The biaxial strain in the (001) plane at which the strain normal to the plane of ZrTaCo4Si4 (Cmmm) reaches 0.53 %, within 0.09 %, was determined by calculations with PBEsol in the unnamed code. Runs can only be carried out at the following settings: -1.6, -0.8, +0.8 and +1.6 %.

The first run, at -1.6 %, gave 1.02 %. The run so far gave a value that is too high, and a crystal that is stretched in a plane usually gets thinner across it. This points towards -0.8 %, which was run next and gave 0.49 %. The tolerance is met by this value, so the search was concluded.